At which biaxial strain in the (0001) plane does the volume per atom of Se (P3_221) reach 25.68 Å³, within 0.03 Å³? Calculations with vdW-DF-cx in SIESTA 5.4.2 answer this. Sampling is restricted to -1, -0.5, 0, +0.5 and +1 %, with nothing in between.

A first calculation at 0 % returns 25.34 Å³.

It is known that stretching a crystal usually gives it more volume. With the current value too low, that points to +1 %, and the run there gives 25.68 Å³.

This falls within the tolerance, so the search for 25.68 Å³ ends with two runs.